**The formation energy of crystals of space group Pmm2 and the choice of a candidate**

Which of 12 crystals of space group Pmm2 has a formation energy of -2.4162 eV/atom, within 0.1000 eV/atom? The formation energy is calculated with PBEsol in VASP, one candidate at a time. Values of mean nearest-neighbour distance from prior calculations are available for all candidates:

<table>
<tr><th>candidate</th><th>mean nearest-neighbour distance (Å)</th></tr>
<tr><td>NaYSO</td><td>2.329</td></tr>
<tr><td>Nb4Zn3Ga6Si3</td><td>2.607</td></tr>
<tr><td>AlGa3SbN3</td><td>2.026</td></tr>
<tr><td>Co3Au3Sn2</td><td>2.628</td></tr>
<tr><td>NaZr2AlO6</td><td>1.989</td></tr>
<tr><td>AlCuRu2</td><td>2.587</td></tr>
<tr><td>ScCuSn2O6</td><td>2.038</td></tr>
<tr><td>Na2CdGeO4</td><td>2.092</td></tr>
<tr><td>Fe2PdPt</td><td>2.625</td></tr>
<tr><td>VMnNi6</td><td>2.460</td></tr>
<tr><td>Li4Hf2TaV</td><td>2.713</td></tr>
<tr><td>MnPdS2</td><td>2.299</td></tr>
</table>

Earlier results for crystals of space group Pmm2 show that those with a larger mean nearest-neighbour distance mostly have a higher formation energy. This guides the choice of candidates.

The calculation for Co3Au3Sn2, the first candidate, gives a formation energy of 0.1527 eV/atom. The result exceeds the target, so the search turns to a smaller mean nearest-neighbour distance. With AlGa3SbN3, whose mean nearest-neighbour distance is 2.026 Å, the value is -0.4798 eV/atom. The value lies above the target. The next candidate has a smaller mean nearest-neighbour distance: NaZr2AlO6, at 1.989 Å, which gives -2.8893 eV/atom. The search ends here without a match. On the results so far and the rule guiding the search, the sought crystal should have a mean nearest-neighbour distance between 1.989 Å and 2.026 Å, but none of the untried candidates falls in that range. The nearest result was that of NaZr2AlO6, at -2.8893 eV/atom.